This part of the report searches 11 crystals that contain aluminium for one with a bulk modulus of 190.21 GPa, within 6.00 GPa, and the bulk modulus of each candidate is calculated in turn with PET-MAD-S 1.6 in UPET. Earlier calculations provide the formation energy of all the candidates, and these values are collected in the following table.

```
candidate            formation energy (eV/atom)
YAlIn2N4 (P3m1)                         -0.7820
ScAl2GaN4 (P2/m)                        -1.3086
GaAlAs2 (R3m)                           -0.5297
AlGa2Au3Te6 (Cm)                        -0.2348
YAl3Ga2N6 (Cm)                          -1.2520
Al5GaIn2As8 (I-4m2)                     -0.5201
Al2In4Sb5P (P3m1)                       -0.2391
Al4CuIr (I422)                          -0.4641
Ti3Nb2Al11 (P4mm)                       -0.4244
Al2PtRu (P4/mmm)                        -1.0041
Al5Cu (P2/m)                            -0.0369
```

Previous results for crystals that contain aluminium reveal a tendency for a higher formation energy to accompany a lower bulk modulus, and the candidates were chosen with this in mind.

The search begins with Al5Cu, for which the calculation gives 94.34 GPa.

As this is too low, a crystal with a lower formation energy was needed, so YAlIn2N4 (formation energy of -0.7820 eV/atom) came next and gave 138.75 GPa.

Because the last result is too low, Al2PtRu was taken next, as its formation energy of -1.0041 eV/atom is lower, and the calculation gives 193.79 GPa.

This value is sufficiently close to the target, so this crystal is the one the search was aiming for.